The task is to find the pressure that brings the lattice parameter c of FeB4 (Pnnm) to 2.9816 Å within 0.0020 Å. I use r2SCAN in VASP for each run. Runs are only possible at 0, 2.5, 5, 7.5 and 10 GPa.

My first calculation is at 0 GPa, and the result is 3.0009 Å. With the value too high, I use the fact that pressure usually shortens the lattice parameters and pick 5 GPa next. This gives 2.9811 Å. This satisfies the tolerance, so no further run is needed. I estimate by interpolation between the runs that exactly 2.9816 Å corresponds to about 4.87 GPa.